Screening crystals that contain oxygen for a target electronic permittivity

We look for a crystal among 8 crystals that contain oxygen whose electronic permittivity is 4.543, to within 0.030. Each candidate is calculated in turn with r2SCAN, using the unnamed plane-wave code.

Previous calculations have established the band gap of each candidate. These values are collected here.

<table>
<tr><th>candidate</th><th>band gap (eV)</th></tr>
<tr><td>CdSnO3 (R-3)</td><td>1.80</td></tr>
<tr><td>La4TeSO4 (Cmmm)</td><td>2.79</td></tr>
<tr><td>MgZn4S2O3 (Cm)</td><td>1.36</td></tr>
<tr><td>Y2ScCuAg2O6 (C2)</td><td>2.56</td></tr>
<tr><td>CsKTl2O2 (P-1)</td><td>1.65</td></tr>
<tr><td>Zr2SiGeO8 (I-4m2)</td><td>5.24</td></tr>
<tr><td>Hf3SnO8 (Immm)</td><td>3.41</td></tr>
<tr><td>MgSnO3 (Cmcm)</td><td>2.82</td></tr>
</table>

The choice of candidates is guided by earlier results for crystals that contain oxygen, in which a larger band gap mostly came with a lower electronic permittivity.

A first calculation, for CdSnO3, yields 4.330. The result lies below the target. We therefore move to a smaller band gap and calculate MgZn4S2O3 (1.36 eV), which yields 4.699. From a linear estimate through the last two results, the target lies near a band gap of 1.55 eV. The closest remaining candidate is CsKTl2O2, at 1.65 eV, which gives 4.541. It matches the target of 4.543 within the tolerance, and the search stops after three runs.